For CaZn2 (Imma), the density depends on pressure. The aim is a value of 4.839 g/cm³, within 0.020 g/cm³. The calculations are done with PBEsol in GPAW. The settings at which a calculation may be performed are restricted to 0, 1, 2 and 3 GPa.

Start at 0 GPa. The result is 4.716 g/cm³. So far the result was too low. It is known that pressure raises the density. That pointed to 1 GPa as the next setting. The run gave 4.804 g/cm³. The value moved toward the target. It did not reach it. A run at 2 GPa, further in the same direction, gives 4.886 g/cm³. Between 1 GPa and 2 GPa there is no other setting. The target, 4.839 g/cm³, falls between their results. Neither is close enough. The best result is 4.804 g/cm³, from 1 GPa. Interpolating linearly gives an estimate of about 1.4 GPa.